Among 10 crystals of space group P4mm, the target is a maximum zone-centre phonon frequency without LO shift of 503.6 cm⁻¹ to within 20.0 cm⁻¹. Calculations use MACE-MPA-0+D3(BJ) in MACE 0.3.16 and treat one candidate at a time.

The candidates and their mean nearest-neighbour distances, as obtained in earlier calculations, are as follows.

| candidate | mean nearest-neighbour distance (Å) |
|---|---|
| NaZr2BiO6 | 2.12 |
| CdPb3O4 | 2.31 |
| CaZr3Pb2O9 | 2.14 |
| NaHf2BiO6 | 2.11 |
| HfTiPb2O6 | 2.06 |
| Au2ICl | 2.84 |
| Ag2ICl | 2.71 |
| MgGeO3 | 1.86 |
| Cu2ICl | 2.46 |
| Cu2Bi2SeSO2 | 2.36 |

The search draws on a trend seen earlier for crystals of space group P4mm: a larger mean nearest-neighbour distance mostly comes with a lower maximum zone-centre phonon frequency without LO shift.

1. The search begins with Ag2ICl, which gives 163.0 cm⁻¹.
2. To bring the value up, CdPb3O4 is chosen for its smaller mean nearest-neighbour distance of 2.31 Å. It yields 492.9 cm⁻¹.

This is the crystal the search was looking for.